We want a crystal with a band gap of 0.6 eV, give or take 0.1 eV, from a set of 9 crystals of space group I-4. Each candidate gets its own LDA calculation in VASP 6.6.1. The crystal structures were relaxed beforehand with r2SCAN. The mean atomic mass of each candidate is known in advance and listed here.

| candidate | mean atomic mass (u) |
|---|---|
| MgCdPb2As4 | 106.4 |
| Ag2AsPN4 | 47.2 |
| CdCu2SnTe4 | 108.6 |
| CaMgSi2P4 | 30.6 |
| Sc2AlGaN4 | 30.3 |
| Cu2GePbS4 | 66.9 |
| MgCdSi2P4 | 39.6 |
| MgCdPb2Sb4 | 129.8 |
| MgCdPb2N4 | 75.9 |

The choice is guided by earlier results for crystals of space group I-4. There, crystals with a higher mean atomic mass mostly had a smaller band gap. Candidate one is MgCdPb2As4, which gives 0.0 eV. The result is too low. We move to MgCdPb2N4, whose mean atomic mass is lower at 75.9 u, and get 0.0 eV. Since the result is too low, we turn to Ag2AsPN4, which has a lower mean atomic mass (47.2 u). It gives 1.3 eV. The linear estimate is a mean atomic mass of about 62.7 u. Cu2GePbS4, whose mean atomic mass is 66.9 u, comes nearest and gives 0.6 eV. This is the one. No further candidates are needed.